**Shear strain between [001] and [110] as a control on the band gap of MgSe (zinc blende)**

We search for the shear strain between [001] and [110] that brings the band gap of MgSe (zinc blende) to 2.64 eV within 0.01 eV, using PBEsol+D3 in SIESTA 5.4.2. Runs are available at 0, +1.12, +2.25 and +3.38 % and at no other setting.

The first run, at 0 %, gives 2.72 eV. The opening run at the edge of the range returns a value above the target. That leaves settings on one side only, and +2.25 % comes next, with a result of 2.64 eV. The value is close enough to the target, so the search concludes after two runs.